We look for the biaxial strain in the (0001) plane at which SiGe2Sn (P3m1) has a strain normal to the plane of −0.9 %, within 0.1 %, using GFN1-xTB in tblite 0.8.0. We can run the calculations at -1.5, -0.75, +0.75 and +1.5 %, and at no other settings.

Our first run is at −0.75 %. It yields 0.6 %.

Our value is too high. It is known that a crystal that is stretched in a plane usually gets thinner across it. Following that, we try +1.5 % and obtain −0.9 %. This result is close enough to −0.9 %, so we stop here.